Finding the strain along [11-20] under uniaxial stress that gives SiGe (P6_3/mmc) the wanted transverse strain

The question is simple to state: what strain along [11-20] under uniaxial stress gives SiGe (P6_3/mmc) a transverse strain of 0.6 %, to within 0.1 %? Calculations with Tersoff in LAMMPS provide the answer. For this question, I am limited to -2.4, -1.2, +1.2 and +2.4 %.

A run at +2.4 % comes first, and it yields -0.5 %. My result is too low at this point. Since a crystal that is stretched in one direction usually shrinks across it, the next setting should be -1.2 %. It gives 0.3 %.

From the last two runs, a straight line suggests about -2.5 %. I take -2.4 %, the nearest available setting, which gives 0.6 %. The result is close enough to the target, so I end the search after three runs.

To close, I list the runs described above in the table below, kept in the order in which I ran them.

<table>
<tr><th>strain (%)</th><th>transverse strain (%)</th></tr>
<tr><td>2.4</td><td>-0.5</td></tr>
<tr><td>-1.2</td><td>0.3</td></tr>
<tr><td>-2.4</td><td>0.6</td></tr>
</table>